# Screening crystals that contain iodine for a target mean nearest-neighbour distance

Question: which of 13 crystals that contain iodine reaches a mean nearest-neighbour distance of 2.708 Å, to within 0.050 Å? Candidates are run one after another with MACE-MPA-0 in MACE 0.3.16. The table below gives the known mean atomic mass of each candidate.

\begin{tabular}{lrr}
\hline
candidate & structure & mean atomic mass (u) \\
\hline
MnSbSe2I & C2/m & 92 \\
CsGeI2Br & P4/mmm & 108 \\
Ca2AgIO6 & Fm-3m & 41 \\
Li4H3IO3 & P2\_1/m & 19 \\
ZnAl2P2I2 & C2 & 62 \\
CsTlI3 & cubic perovskite & 144 \\
Cu4ICl3 & P-43m & 61 \\
Rb2AgI3 & P-3m1 & 110 \\
KAgIBr & R3m & 88 \\
Ba2MgI2Cl4 & I4/mmm & 77 \\
InIO3 & P6\_3 & 58 \\
CuRh2P2I2 & F-43m & 84 \\
NaLuBiI & P4/mmm & 133 \\
\hline
\end{tabular}

Since earlier results for crystals that contain iodine show a higher mean atomic mass mostly going with a larger mean nearest-neighbour distance, the search follows that pattern when choosing candidates.

The search begins with Li4H3IO3, at 1.502 Å.

Since that is too low, we pick MnSbSe2I, whose mean atomic mass is higher at 92 u. Its result is 2.693 Å.

That fits, so the search stops with this crystal.